Target: an effective electron mass of 0.33 mₑ, with a tolerance of 0.02 mₑ, from a pool of 10 crystals of space group Cm. We calculate candidates one by one with r2SCAN in VASP 6.6.1. The atoms sit where a prior PBEsol relaxation put them.

For each candidate, the minimum direct gap is already known from earlier calculations, as listed here.

```
candidate    minimum direct gap (eV)
AlGaIn3N5                       1.18
CaMg2CdS4                       3.19
Al2GaInO6                       3.52
AlGa2BN4                        3.24
Ga2BiN3                         0.97
LuY3Si6N8O6                     3.91
MgZn5O6                         1.60
AlGa2InSb4                      0.41
Al3GaSb3P                       0.80
Al2SiGeO7                       4.41
```

Earlier results for crystals of space group Cm show that those with a larger minimum direct gap mostly have a larger effective electron mass. We use this to choose the next candidate.

First up is Al2SiGeO7, which gives 0.46 mₑ. That is too high, so the next pick has a smaller minimum direct gap: Al2GaInO6, at 3.52 eV. It gives 0.32 mₑ. That matches the target 0.33 mₑ within the tolerance, so this is the crystal we wanted.